## Selecting from crystals that contain titanium by their shear modulus

Which of 11 crystals that contain titanium has a shear modulus of 36 GPa, within 3 GPa? We calculate the shear modulus for one candidate at a time with PET-OMat-S+D3(BJ) in UPET 0.3.1. The following table summarises what earlier calculations tell us about the volume per atom of each candidate.

```json
[
  {"candidate": "Ti2GaNi2P (R3m)", "volume per atom (Å³)": 14.010},
  {"candidate": "TiGeTe6 (C2/m)", "volume per atom (Å³)": 28.153},
  {"candidate": "TiSn3SeS7 (P3m1)", "volume per atom (Å³)": 22.079},
  {"candidate": "ZrTiCo2As2 (P-4m2)", "volume per atom (Å³)": 15.110},
  {"candidate": "Ti2GaPt2Sb (I-42d)", "volume per atom (Å³)": 18.433},
  {"candidate": "TiSn3SeS7 (Cm)", "volume per atom (Å³)": 21.977},
  {"candidate": "Ti4BrN4Cl3 (Fmm2)", "volume per atom (Å³)": 16.882},
  {"candidate": "Ti2AlNi2P (R3m)", "volume per atom (Å³)": 14.129},
  {"candidate": "TiS3 (P2_1/m)", "volume per atom (Å³)": 17.622},
  {"candidate": "TiWO5 (C2)", "volume per atom (Å³)": 11.400},
  {"candidate": "TiBrCl (P4/nmm)", "volume per atom (Å³)": 21.739}
]
```

To choose the next candidate, we rely on a trend seen in earlier results for crystals that contain titanium: a larger volume per atom mostly comes with a lower shear modulus.

1. For the first candidate, TiS3, the calculation gives 27 GPa.
2. That is too low, so next comes a crystal with a smaller volume per atom: Ti4BrN4Cl3, whose volume per atom is 16.882 Å³. It gives 36 GPa.

So this is the crystal in question, and no further candidates need to be checked.